Finding the biaxial strain in the (001) plane that gives Sr3NbGaO7 (I4mm) a set band gap

The task: find the biaxial strain in the (001) plane that gives Sr3NbGaO7 (I4mm) a band gap of 0.45 eV, within 0.01 eV. We calculate with PBEsol in Quantum ESPRESSO. Our data set gives results at -2, -1, 0, +1 and +2 % only.

The first run, at 0 %, gives 0.50 eV.

This is above the target. We do not yet know the direction, so a second run at -2 % follows. It yields 0.60 eV.

Fit a straight line to the last two points. It predicts the target at about +1.0 %. At +1 %, the nearest setting, we obtain 0.45 eV.

This is close enough. We end the search here.